The electron affinity is to be calculated, candidate by candidate, for 13 films that contain tellurium until one matches 4.238 eV within 0.030 eV. All runs use PBEsol+D3(BJ) in GPAW. The structures used here were obtained from an earlier relaxation with PBE.

Previous calculations provide the following values of band gap for the candidates:

| candidate | crystal structure | film | band gap (eV) |
|---|---|---|---|
| KNaTe(001) | Pnma | 18.7 Å | 1.807 |
| CdTe(10-10) | – | 12 Å, Te at the surface | 1.130 |
| Cd3Te2Se(10-10) | – | 12 Å, Se at the surface | 1.018 |
| ZnCdTe2(11-20) | R3m | 9.0 Å | 1.472 |
| InAuTeSe(11-20) | R3m | 9.1 Å | 0.681 |
| Cd2HgTe2Se(010) | Imm2 | 9.2 Å | 0.932 |
| Te5Se(100) | P2 | 17.4 Å | 0.373 |
| Cd5Te3Se2(110) | – | 12 Å, Se at the surface | 0.989 |
| Cd3TeSeS(100) | Imm2 | 6.6 Å | 1.239 |
| CdHgTeS(11-20) | P3m1 | 8.9 Å | 1.066 |
| Hg3TeSe2(110) | – | 7 Å, Se at the surface | 0.513 |
| HgZnTe2(11-20) | R3m | 11.3 Å | 0.827 |
| Cd5Te3S2(110) | – | 12 Å, S at the surface | 0.812 |

The choice of the next candidate follows a trend seen in earlier results for films that contain tellurium: a larger band gap mostly accompanies a smaller electron affinity.

The first candidate is InAuTeSe(11-20), with an electron affinity of 4.570 eV.

The result exceeds the target. We turn to HgZnTe2(11-20), whose band gap is larger at 0.827 eV, and obtain 4.246 eV.

After two runs, this crystal is identified as the one sought.